## Dependence of the lattice parameter a of GaInN2 (P3m1) on the share of Ga replaced by Al

The question here is which share of Ga replaced by Al gives GaInN2 (P3m1) a lattice parameter a of 3.338 Å, within 0.002 Å. It is answered by a series of PBEsol calculations in the unnamed code. Calculations are available only at the settings 0, 33.3, 66.7 and 100 %.

The initial run is made at 0 % and gives 3.354 Å. First run: extreme setting, value too high. Only the settings on one side remain, so 66.7 % comes next. Result: 3.322 Å. The last two results, joined by a straight line, point to about 33 %. Since the nearest available setting is 33.3 %, the next run is made there. It gives 3.338 Å. This is close enough to the target of 3.338 Å, and the search stops.